### Strain normal to the plane of NaF (rock salt) versus biaxial strain in the (111) plane: search for a target value

The aim is to find the biaxial strain in the (111) plane at which the strain normal to the plane of NaF (rock salt) reaches −0.930 %, within 0.200 %. Calculations with PET-OMat-S+D3(BJ) in UPET are used. Only the settings -2, -1, +1 and +2 % are accessible to the calculations.

Starting at −2 %, the result is 1.501 %. As the value is too high and a crystal that is stretched in a plane usually gets thinner across it, the next run uses −1 %. The result is 0.730 %. A straight line through the last two runs reaches the target at about +1.2 %. The nearest available setting, +1 %, gives −0.805 %. With the target of −0.930 % met within tolerance, no further run is needed. The search took three runs.